This section determines the isotropic strain at which W (bcc) has a volume per atom of 14.6 Å³, to within 0.2 Å³, using PBE calculations in the unnamed plane-wave code. I could run the calculations only at the following settings: -3.46, 0, +2.55 and +3.54 %.

My first calculation was made at 0 % and gave 16.1 Å³.
It is known that a stretched lattice has more volume per atom. Because the current value was too high, this pointed to −3.46 % as the next setting, and the run there gave 14.5 Å³.
The target is met at −3.46 %, with 14.5 Å³.